GPAW calculations with r2SCAN+D3(BJ) guide the search. The target is a density of 4.35 g/cm³ for LiGaC (half-Heusler), within 0.10 g/cm³. We vary the share of Ga replaced by Al. We restrict the search to the settings we can compute, which are 0, 25, 50, 75 and 100 %.

At 75 % the calculation gives 3.18 g/cm³.

Too low. To find the direction we need a second point. At 25 % the result is 4.30 g/cm³. That is close enough to 4.35 g/cm³, and we stop here after two runs.